## Screening crystals of space group Cm that contain carbon by shear modulus

Our goal is a shear modulus of 58.33 GPa, within 5.00 GPa, among 15 crystals of space group Cm that contain carbon. We run PET-MAD-S 1.6 in UPET 0.3.1 on one candidate at a time.

We start from the formation energy of each candidate, which earlier calculations provide. The table shows the values.

```
candidate,formation energy (eV/atom)
HfTiCN,-1.5561
HfTi5C3N3,-1.5572
Si10SnC,0.2091
Si7Ge2Sn3C2,0.3309
Si5GePbC5,0.3708
HfSi4C5,-0.2449
Zr3HfSi4C8,-0.1658
Zr6HfCN6,-1.8730
Si3Ge2SnC2,0.4364
Si3PbC4,0.3264
HfTi5CN5,-1.8456
TaWCN,-0.6385
Si7GeSn3C3,0.5075
Nb2V2CN3,-1.0527
SiGe4C7,0.8281
```

Within crystals of space group Cm that contain carbon, earlier results link the two properties. Crystals with a higher formation energy mostly have a lower shear modulus, and we pick the next candidate with this in mind. First we calculate Zr6HfCN6 and get 141.61 GPa. That is too high, so we move to a crystal with a higher formation energy: HfSi4C5, at -0.2449 eV/atom. It gives 118.10 GPa. We are above the target. The next crystal, SiGe4C7, has a higher formation energy (0.8281 eV/atom) and gives 60.58 GPa. This crystal meets the target of 58.33 GPa within the tolerance, so we stop after three runs.